Task: find the biaxial strain in the (001) plane at which the volume per atom of BaZrHfPbO6 (Pmmm) reaches 14.6 Å³, within 0.1 Å³. Calculations use PBEsol in Quantum ESPRESSO 7.5. We can run at -1.5, 0, +1.5 and +3 % and at no other setting.

Start at 0 %. Result: 14.3 Å³.
It is known that stretching a crystal usually gives it more volume. The value is too low, so +1.5 % is the next setting. It gives 14.6 Å³.
This is within the tolerance. The search ends after two runs.